The task here is to find the biaxial strain in the (110) plane at which PbTiO3 (P4mm) has a minimum direct gap of 2.41 eV, allowing 0.01 eV either way. The calculations use PBEsol in Quantum ESPRESSO. I can only run the calculation at the following settings: -1.6, -0.8, 0, +0.8 and +1.6 %.

I start with a run at 0 % and obtain 2.36 eV.

The value so far is too low, but I do not yet know which way to go. A second run at +1.6 % gives 2.44 eV.

From the last two runs, a straight line suggests about +1.00 %. I take +0.8 %, the nearest available setting, which gives 2.41 eV.

This result lies within the tolerance of the target value, so no further run is needed.